### Target mean nearest-neighbour distance for CoNiSi4 (C2/m): search over strain along [100] under uniaxial stress

At which strain along [100] under uniaxial stress does the mean nearest-neighbour distance of CoNiSi4 (C2/m) reach 2.300 Å, within 0.002 Å? We answer this with PET-OMat-S calculations in UPET. Only the settings -3.6, -2.4, -1.2 and 0 % can be computed, and the search is restricted to them.

The search begins at -1.2 %, which gives 2.309 Å. So far the result is too high. It is known that stretching a crystal usually moves its atoms apart. This points to -2.4 % as the next setting, which yields 2.303 Å. Going further in the same direction, the run at -3.6 % gives 2.294 Å. Between the neighbouring settings -3.6 % and -2.4 %, the result passes 2.300 Å, but neither setting lands within the tolerance. The best available is -2.4 %, which gives 2.303 Å. Interpolating linearly between the two results gives an estimate of about -2.8 %.

Every run described above appears in the following table, in order of execution.

\begin{tabular}{lr}
\hline
strain (\%) & mean nearest-neighbour distance (Å) \\
\hline
-1.2 & 2.309 \\
-2.4 & 2.303 \\
-3.6 & 2.294 \\
\hline
\end{tabular}